**Searching films with (100) faces for a wanted surface energy**

Goal: a surface energy of 1.9 J/m², within 0.1 J/m², among 10 films with (100) faces. Method: PET-OMAD-S+D3(BJ) in UPET, applied to one candidate after another.

Previous calculations already give one property for each candidate. That property is the mean nearest-neighbour distance. The table shows it.

| candidate | crystal structure | film | mean nearest-neighbour distance (Å) |
|---|---|---|---|
| Ga5As3P2(100) | Imm2 | 5.9 Å | 2.36 |
| ZnCdHgTe3(100) | Imm2 | 9.0 Å | 2.67 |
| ScGaN2(100) | Pmn2_1 | 10.0 Å | 1.93 |
| Sr2Ca2SiGe(100) | Pmn2_1 | 4.9 Å | 2.93 |
| Zn3Hg2Te5(100) | I-4m2 | 8.8 Å | 2.63 |
| HfO2(100) | P4_2/nmc | 5.3 Å | 2.06 |
| AlGa2Sb3(100) | I-4m2 | 8.8 Å | 2.63 |
| Sc3Ga2N5(100) | C2/m | 18.0 Å | 2.08 |
| Al3Ga2As3P2(100) | Imm2 | 4.0 Å | 2.34 |
| Mg3Zn2HgO6(100) | C2 | 4.9 Å | 1.91 |

For films with (100) faces, mean nearest-neighbour distance and surface energy tend to move in opposite directions. A larger mean nearest-neighbour distance mostly means a lower surface energy. This trend steers the search.

We start with Al3Ga2As3P2(100). The result is 0.9 J/m².

Below the target, so we move to a smaller mean nearest-neighbour distance. ScGaN2(100) (1.93 Å) yields 1.9 J/m².

This is the crystal we were looking for. Its result matches the target, 1.9 J/m².